**Exercise: finding a target minimum direct gap among crystals of three elements**

In this exercise, the minimum direct gap of 10 crystals of three elements is calculated one candidate at a time, using rSCAN in GPAW, until one comes within 0.20 eV of 2.26 eV. Structural relaxation was done beforehand, with LDA. The following table gives the known mean atomic mass for each candidate.

| candidate | mean atomic mass (u) |
|---|---|
| Mg3TeS2 (P3m1) | 44.11 |
| GaPO4 (P3_121) | 27.45 |
| Al2AsP (P3m1) | 39.96 |
| TaGaO4 (P3_121) | 52.44 |
| InAlN2 (P3m1) | 42.45 |
| Al2CdTe4 (I-4) | 96.68 |
| Cs5SeCl3 (P-62m) | 94.43 |
| YInN2 (P3m1) | 57.94 |
| GaInN2 (P3m1) | 53.14 |
| Si3SnO8 (R3m) | 27.58 |

Previous work on crystals of three elements shows that a higher mean atomic mass mostly comes with a smaller minimum direct gap, which gives us a sensible order in which to try the candidates. The search begins with Si3SnO8, for which the result is 3.98 eV. The result is above the target, so we move to a crystal with a higher mean atomic mass. We choose TaGaO4 (52.44 u), which gives 5.40 eV. Against expectation, the result for TaGaO4 is further from the target. This shows that the mean atomic mass alone does not determine the outcome. We continue the search. To bring the value down, we pick a crystal with a higher mean atomic mass: Al2CdTe4, at 96.68 u. This gives 2.29 eV. The target of 2.26 eV is met within the tolerance, so this is the crystal we wanted.